**The biaxial strain in the plane normal to [111] at which ZnS (zinc blende) reaches the wanted volume per atom**

You wanted to know what biaxial strain in the plane normal to [111] brings the volume per atom of ZnS (zinc blende) to 19.13 Å³, give or take 0.05 Å³. I ran LDA calculations in the unnamed code to find out. The calculations can only be run at -2.08, -1.25, 0 and +2.08 %.

To begin with I did a run at −1.25 % and got 18.27 Å³. Because stretching a crystal usually gives it more volume, a value that is too low tells you which side of the range to search. I therefore went to +2.08 % and got 19.10 Å³. That falls within the tolerance, so no further runs were needed.